Among 9 crystals of space group Cm, I searched for a longitudinal speed of sound of 2.96 km/s within 0.20 km/s, running MACE-MPA-0 in MACE 0.3.16 for one candidate at a time.

The mean atomic mass of each candidate is already known:

| candidate | mean atomic mass (u) |
|---|---|
| Sn4Pb2Se5S | 109.7 |
| GaIn5As3N3 | 75.9 |
| Ga12BiSb4AsP6 | 74.7 |
| NiPd2Sn4 | 106.6 |
| Pt4Se3S5 | 98.1 |
| Ge2B12C | 19.1 |
| Al2Ga3InN6 | 38.5 |
| CdCu5O6 | 43.8 |
| Hg3SeS2 | 124.1 |

Previous results for crystals of space group Cm say that a higher mean atomic mass mostly means a lower longitudinal speed of sound, at least within this group. The search relies on that.

The first run, for NiPd2Sn4, gives 3.89 km/s.

Above target, so the next candidate has a higher mean atomic mass: Hg3SeS2 at 124.1 u. It gives 2.93 km/s.

That is close enough to 2.96 km/s to be within the tolerance, so this crystal is the one sought.